# Search among films with (110) faces that contain nitrogen for a target ionisation energy

A search was made among 11 films with (110) faces that contain nitrogen for an ionisation energy of 5.640 eV, within 0.080 eV, with each candidate calculated in turn using PBE in GPAW. Structural relaxation had been carried out separately, with PBEsol, prior to these calculations. Values of the band gap for each candidate were available from earlier calculations and are listed in the following table.

```
candidate        crystal structure                     film  band gap (eV)
InAlN2(110)                  I-42d                    5.0 Å           0.71
GaAlN2(110)                      –  10 Å, Al at the surface           0.80
Si2N2O(110)                 Cmc2_1                    9.4 Å           3.71
Mg2BeSi3N6(110)                  –  10 Å, Be at the surface           2.80
InN(110)               zinc blende                    7.1 Å           0.65
Mg2Si3GeN6(110)                  –  10 Å, Ge at the surface           2.20
BN(110)                          –    8 Å, B at the surface           2.40
Mg2HgSi3N6(110)                  –  10 Å, Hg at the surface           2.15
BC2N(110)                   P222_1                    5.1 Å           1.40
Si4SbN3O2(110)                   –   9 Å, Sb at the surface           0.68
ScAlGaN3(110)                 I4mm                    6.5 Å           1.49
```

Earlier results for films with (110) faces that contain nitrogen showed that those with a larger band gap mostly had a higher ionisation energy, and this guided the choice of candidates.

Starting with Si2N2O(110), the calculation gave 6.491 eV. As the value exceeded the target, the next candidate was Mg2BeSi3N6(110), whose band gap was smaller at 2.80 eV. The result was 6.269 eV. Being too high, the result led to the choice of Mg2HgSi3N6(110), a crystal with a smaller band gap of 2.15 eV, which yielded 5.568 eV. This result identified the crystal that had been sought, after three runs.